## Tuning the mean nearest-neighbour distance of Ge5C7 (Cm) by pressure

To pin down the pressure at which Ge5C7 (Cm) had a mean nearest-neighbour distance of 1.754 Å, within 0.001 Å, a series of PET-OMat-S runs was made in UPET. Only a fixed set of settings was available for the simulations: 0, 2, 4 and 6 GPa.

Starting at 2 GPa, the calculation returned 1.762 Å.

With the current value too high, the search drew on a basic fact: pressure usually brings the atoms closer together. Following it, the next run was made at 4 GPa and gave 1.754 Å. This matched 1.754 Å closely enough, and the search was complete.